**NiCu3Ag2Sn2 (R3m): pressure needed for a given volume per atom**

NiCu3Ag2Sn2 (R3m), volume per atom. Want 15.64 Å³, within 0.03 Å³. Will scan pressure. PBE calculations in VASP. Settings are limited to 0, 1.5, 3 and 4.5 GPa. Other values cannot be run.

First run at 0 GPa: 16.11 Å³.

Value too high at this point. Pressure lowers the volume per atom, so we try 1.5 GPa next. The run gives 15.87 Å³.

By a straight line through the last two points, the target lies at about 2.9 GPa. The run at 3 GPa, the closest setting available, gives 15.66 Å³.

This meets the target of 15.64 Å³. Done after three runs.